The pressure is varied until the calculated lattice parameter a of Hf (hcp) comes within 0.0030 Å of 3.1912 Å. All runs use PBE in CP2K 2026.2. Runs are restricted to the settings 0, 1.5, 3, 4.5 and 6 GPa.

The first run, at 0 GPa, gives 3.2079 Å. At this stage the result was too high. It is known that pressure usually shortens the lattice parameters. Accordingly, the search moved to 1.5 GPa, where the calculated value was 3.1930 Å. This result lies within the tolerance, and the search ended.